Cu2HgSnSe4 (I-42m) and biaxial strain in the (001) plane: a step-by-step search for a wanted extinction coefficient at 589 nm

Our question is at what biaxial strain in the (001) plane the extinction coefficient at 589 nm of Cu2HgSnSe4 (I-42m) reaches 1.126, allowing a tolerance of 0.009. To answer it, we run calculations with PBEsol in GPAW 26.7.0. Only -1.2, 0, +1.2 and +2.4 % are available as settings for the runs, and any answer must be chosen from among them.

The first run is made at 0 % and gives a value of 1.283.

So far the result is too high. With only one point we do not know which way the setting should move, so a second run at +2.4 % follows, giving 1.123. This is close enough to 1.126 to count as a match, so no further runs are needed. In total we made two runs.